We want to find the share of In replaced by Al at which ScIn3O6 (R3) has a volume per atom of 11.56 Å³, with a tolerance of 0.20 Å³. To do this, we run PBEsol calculations in SIESTA at several settings. Runs were not possible at arbitrary settings. We could use 0, 33.3, 66.7 and 100 % and no others.

Our first calculation is at 100 %. The result is 9.27 Å³. We started at the edge of the range of settings. That result was too low, which left only the settings on one side as candidates. Of these, 66.7 % came next, with a result of 10.01 Å³. Since the last step helped but did not reach the target, we take 33.3 %, further along, and get 11.45 Å³. This meets the target within the tolerance, and the search stops here. All together, three runs were made.